### Screening of crystals that contain platinum for volume per atom

Among 13 crystals that contain platinum, a crystal is sought whose volume per atom equals 16.210 Å³, within 0.400 Å³. Each candidate is calculated in turn with PBE in VASP 6.6.1.

Listed below is the mean atomic mass of each candidate, known before the search.

```
candidate,structure,mean atomic mass (u)
Pt7Si4,P-6m2,134.4
Ni3Pt5Si3Ge,Pm,109.0
PtIr2RuSi8,Pmm2,75.4
LiPt2,cubic Laves,132.4
Ni4PtSi2Ge,Pmm2,69.8
Al4Co2NiPt,Amm2,59.9
Sm2Ni2Pt6P,Amm2,147.2
PtSb2,P-3m1,146.2
TiFeCoPt,P4mm,89.4
PdPtSi,P4/nmm,109.9
YPt,Pnma,142.0
AgPt,WC type,151.5
Al2NiPtRu,I4mm,81.8
```

Among crystals that contain platinum, a higher mean atomic mass has mostly gone with a larger volume per atom in earlier results. The choice of candidate follows this.

Calculation begins with Ni3Pt5Si3Ge, which gives 14.271 Å³.

Too low a result leads to Pt7Si4, a candidate with a higher mean atomic mass (134.4 u). The calculation gives 15.913 Å³.

That crystal meets the target of 16.210 Å³, and the search stops here.